This search asks which number of layers gives HfSeS (P3m1) a band gap of 1.40 eV, to within 0.01 eV. Each step is an HSE06@PBE calculation in GPAW 26.7.0. A prior relaxation with PBE+D3(BJ) fixes the crystal structures used here. We can compute the crystal only at 1, 2, 3 and 4 layers.

We start at 1 layer and obtain 1.56 eV. The search starts at an extreme setting, and the value there is too high. That leaves only one direction to go. Setting 2 layers comes next and yields 1.46 eV. That step helped but fell short, and the next run goes further, to 3 layers, yielding 1.42 eV. We continue in the same direction to 4 layers and obtain 1.40 eV. The value falls inside the tolerance around the target, which ends the search after four runs.